# Tuning the volume per atom of Zn2SeS (P3m1) through the strain along [11-20] under uniaxial stress

Using Stillinger-Weber in LAMMPS 22 Jul 2025, we determine the strain along [11-20] under uniaxial stress at which Zn2SeS (P3m1) attains a volume per atom of 21.358 Å³, to within 0.010 Å³. We compute this quantity only at -1.5, -0.75, 0, +0.75 and +1.5 %.

At 0 %, the calculation yields 21.425 Å³.

The value so far is too high. Since stretching a crystal usually gives it more volume, the next run uses -0.75 %, which gives 21.365 Å³.

The result meets the tolerance, and no further runs are needed.